### A target effective hole mass among crystals of three elements

The task: find one of 9 crystals of three elements whose effective hole mass is 1.227 mₑ, within 0.040 mₑ. We calculate candidates one by one with r2SCAN+D4 in VASP. Here is the band gap of each candidate, as known from earlier calculations.

\begin{tabular}{lrr}
\hline
candidate & structure & band gap (eV) \\
\hline
MgZn3O4 & Pmc2\_1 & 1.8 \\
MgSiP2 & Pna2\_1 & 2.1 \\
BiBrO & P4/nmm & 2.6 \\
GaB7N8 & Imm2 & 1.6 \\
MgHgS2 & P-4m2 & 1.5 \\
LiBiO3 & R-3 & 1.7 \\
K4BrCl3 & Im-3m & 5.5 \\
MgZn3Te4 & P3m1 & 1.9 \\
Zn2IN & P3m1 & 0.6 \\
\hline
\end{tabular}

The choice follows a trend from earlier results for crystals of three elements: a larger band gap mostly comes with a larger effective hole mass.

The first candidate is MgHgS2. Its effective hole mass comes out as 0.417 mₑ. The value falls short. We choose BiBrO, whose band gap of 2.6 eV is larger. The calculation yields 0.994 mₑ. Below the target. Next comes K4BrCl3, with a larger band gap of 5.5 eV. It gives 1.199 mₑ. This is within the tolerance of the target, and the search stops after three runs.